### Among crystals that contain zirconium, a crystal with a given density

To find which of 8 crystals that contain zirconium reaches a density of 2.0 g/cm³ within 0.1 g/cm³, calculations with rigid-ion Morse in LAMMPS 22 Jul 2025 are made candidate by candidate.

Each candidate's mean atomic mass is known beforehand and appears in the table below.

| candidate | mean atomic mass (u) |
|---|---|
| ZrSi2Ge4SnO16 (Cm) | 34 |
| ZrSi2SnO8 (P3m1) | 33 |
| ZrTiGe4O12 (C2) | 35 |
| Sr3Zr2O7 (I4/mmm) | 46 |
| ZrTiSi2O8 (P-4m2) | 27 |
| Zr4TiO10 (Immm) | 38 |
| ZrTiO4 (I4_1/amd) | 34 |
| BaSrZr2O6 (Pmn2_1) | 50 |

Among crystals that contain zirconium, a higher mean atomic mass has mostly gone with a higher density in earlier results, and this guides the search. The search starts with ZrSi2SnO8, which gives 2.4 g/cm³. That is too high, so a crystal with a lower mean atomic mass comes next: ZrTiSi2O8, whose mean atomic mass is 27 u. It gives 2.0 g/cm³. Since this is within the tolerance of the target value, this crystal is the one that was looked for, found after two runs.